Volume per atom of Ni2SiGe (P2_1/m) as a function of share of Ni replaced by Pt

At what share of Ni replaced by Pt does the volume per atom of Ni2SiGe (P2_1/m) come to 12.978 Å³, within 0.200 Å³? To answer this, we carried out PET-OMat-S calculations with UPET. The setting can take only the values 0, 25, 50, 75 and 100 %, and no other values were available for the calculations.

A first run at 100 % gives 16.104 Å³. Because the first run was made at an extreme setting and its value came out too high, the search can move in one direction only. With 50 %, the result is 14.647 Å³. This moved toward the target but fell short of it. Going further, to 0 %, gives 12.894 Å³. With this, the target of 12.978 Å³ is met within the tolerance, and the search is finished after three runs. If one interpolates between the runs, 12.978 Å³ is reached exactly at roughly 2.4 %.

Each run mentioned in the text appears in the table below, arranged in the order of calculation.

```
share replaced (%)	volume per atom (Å³)
100	16.104
50	14.647
0	12.894
```